Problem: which of 11 films with (010) faces has an ionisation energy of 6.7 eV, within 0.1 eV? The ionisation energy is calculated with r2SCAN in VASP, one candidate at a time. All structures come from an earlier relaxation with PBEsol, a different method.

For each candidate, earlier calculations provide the band gap:

| candidate | crystal structure | film | band gap (eV) |
|---|---|---|---|
| MgZn2Cd2Te5(010) | Imm2 | 6.7 Å | 1.8 |
| Bi4Te3S3(010) | Cm | 8.4 Å | 1.1 |
| Al2O3(010) | Pbcn | 9.6 Å | 3.2 |
| GeSnN2(010) | Ima2 | 11.5 Å | 0.8 |
| ZrTiS4(010) | P2_1/m | 3.7 Å | 1.7 |
| Al2GaSb3(010) | Imm2 | 19.6 Å | 0.9 |
| Mg3Se2S(010) | Cmc2_1 | 10.8 Å | 3.4 |
| SnSiO4(010) | Pc | 5.3 Å | 3.3 |
| GeSnTe2(010) | Cm | 4.3 Å | 0.6 |
| NaHO(010) | P2_1/m | 8.4 Å | 3.3 |
| MgZn3O4(010) | Cm | 4.9 Å | 2.3 |

For films with (010) faces, earlier results suggest that a larger band gap mostly comes with a higher ionisation energy. The candidates are picked with this in mind. The search begins with GeSnTe2(010), which gives 4.5 eV. To bring the value up, MgZn3O4(010) is taken next, since its band gap is larger (2.3 eV). The result is 6.0 eV. The straight line through the last two points meets the target at a band gap near 3.1 eV. The candidate closest to this is Al2O3(010) (3.2 eV): 6.7 eV. The search therefore ends here, after three runs, with the crystal that reaches 6.7 eV.